The search looked for a maximum atomic spin moment of 3.1 μB, within 0.1 μB, among 14 films with (001) faces. Each candidate was calculated in turn in SIESTA at the PBEsol level. Before these calculations, all structures had been relaxed with PBE.

Values of density of states near the Fermi level from earlier calculations were available for all candidates and are given below.

| candidate | crystal structure | film | DOS within 0.2 eV of the Fermi level (states/eV per atom) |
|---|---|---|---|
| Fe2N(001) | Pbcn | 9.5 Å | 0.974 |
| Mn3Co2O5(001) | – | 11 Å, Co at the surface | 0.721 |
| Cr3Se4(001) | C2/m | 11.4 Å | 0.402 |
| Cr3Fe2B5(001) | – | 7 Å, Fe at the surface | 0.689 |
| MnCu5(001) | P2/m | 19.0 Å | 0.441 |
| ZrTiCu2(001) | – | 12 Å, Zr at the surface | 0.951 |
| Mn3Ni2O5(001) | – | 11 Å, Ni at the surface | 0.775 |
| Fe2CuAuBi2(001) | P-4m2 | 7.6 Å | 1.084 |
| AlCo2Ni2Pt(001) | – | 13 Å, Al at the surface | 1.162 |
| Mn3Cu2O5(001) | – | 11 Å, Cu at the surface | 0.395 |
| MnO(001) | – | 11 Å, Mn at the surface | 0.330 |
| Ni3Pd2(001) | C2/m | 5.5 Å | 1.570 |
| AlCo2Cu2(001) | I4/mmm | 7.3 Å | 1.244 |
| Ni(001) | fcc | 8.8 Å | 1.775 |

The search was guided by a trend seen earlier for films with (001) faces: where the density of states near the Fermi level was higher, the maximum atomic spin moment was mostly smaller.

First, Cr3Fe2B5(001) was taken, giving a maximum atomic spin moment of 2.0 μB.

A candidate with a lower density of states near the Fermi level was needed because the result was too low. Mn3Cu2O5(001), with 0.395 states/eV per atom, gave 4.3 μB.

The straight line through the last two points reached the target at a density of states near the Fermi level near 0.548 states/eV per atom. The next candidate was therefore MnCu5(001), whose density of states near the Fermi level is 0.441 states/eV per atom. It gave 3.6 μB.

The search stopped at this point. Its guiding rule, applied to the results obtained so far, pointed to a density of states near the Fermi level between 0.441 states/eV per atom and 0.689 states/eV per atom. No untried candidate had a density of states near the Fermi level in that interval. The nearest value found was 3.6 μB, for MnCu5(001).